**Choosing share of Se replaced by Te to set the volume per atom of PbSe (rock salt)**

Using PBEsol in VASP, I look for the share of Se replaced by Te at which PbSe (rock salt) reaches a volume per atom of 33.4 Å³, within 0.2 Å³. Available settings: 0, 25, 50, 75 and 100 %. Calculations at other settings are not possible.

The first run, at 0 %, gives 28.5 Å³.

My first run used the setting at one end of the range, and its result came out too low. That leaves only settings on one side, so I ran 50 % next, which gives 31.0 Å³.

A linear estimate from the two latest runs gives about 98 %. The closest setting I can use is 100 %. It gives 33.4 Å³.

The value is close enough to 33.4 Å³, so I end the search after three runs.